Among 10 crystals of space group R3m, one with a minimum direct gap within 0.1 eV of 2.1 eV is sought. Calculations are performed with AM05 in SIESTA for a single candidate at a time. The crystal structures used in these calculations had previously been relaxed with PBE. The candidates are listed below together with their mean atomic mass, which is known beforehand.

| candidate | mean atomic mass (u) |
|---|---|
| Mg4CdSe5 | 60 |
| In5AsP4 | 77 |
| ScBiO3 | 60 |
| Mg3ZnO4 | 25 |
| InGaZnO4 | 45 |
| Al3B2As3P2 | 39 |
| AlInAs2 | 73 |
| Mg5Zn3O8 | 28 |
| Si9Ge | 33 |
| Al4SbAs2P | 51 |

The choice of candidates is guided by earlier results for crystals of space group R3m, in which a higher mean atomic mass mostly accompanies a smaller minimum direct gap.

The search begins with Al3B2As3P2, which gives 0.8 eV. As the result falls short of the target, the next candidate should have a lower mean atomic mass. Mg3ZnO4, at 25 u, is chosen and yields 2.4 eV. The last two results, joined by a straight line, point to a mean atomic mass of about 28 u. Calculation for the nearest remaining candidate, Mg5Zn3O8 with 28 u, returns 1.9 eV. No untried candidate has a mean atomic mass between 25 u and 28 u, which is the range indicated by the results so far and by the rule guiding the search. The search is therefore closed after three runs. The closest result was 1.9 eV, for Mg5Zn3O8.